Among 10 crystals with the zinc-blende structure, one with an elastic constant C12 of 56.99 GPa, within 4.00 GPa, is to be found. Candidates are calculated one by one with PET-OMat-S in UPET 0.3.1.

Earlier calculations give the mean nearest-neighbour distance of each candidate, listed in the table below.

| candidate | mean nearest-neighbour distance (Å) |
|---|---|
| TiC | 2.05 |
| GePb | 2.79 |
| CdSe | 2.69 |
| AlAs | 2.48 |
| HfC | 2.18 |
| ZrC | 2.21 |
| GaP | 2.38 |
| HgSe | 2.72 |
| InSb | 2.87 |
| SiSn | 2.63 |

We can be guided by a trend seen before in crystals with the zinc-blende structure: those with a larger mean nearest-neighbour distance mostly have a lower elastic constant C12.

Starting with ZrC, we find an elastic constant C12 of 116.31 GPa. Too high. We therefore choose SiSn, whose mean nearest-neighbour distance is larger (2.63 Å), and find 34.76 GPa. A straight line through the last two results puts the target at a mean nearest-neighbour distance of about 2.52 Å. Of the remaining crystals, AlAs comes nearest (2.48 Å), and it gives 48.50 GPa. Drawing a straight line through the last two points, we expect the target near a mean nearest-neighbour distance of 2.39 Å. The closest remaining candidate is GaP, at 2.38 Å, which yields 51.54 GPa. Let us take stock. The rule behind the search, applied to the results we have, says the wanted crystal should have a mean nearest-neighbour distance from 2.21 Å to 2.38 Å. Checking the untried candidates shows that none has a value there. The search therefore finishes without a match, and the closest result is still GaP's, at 51.54 GPa.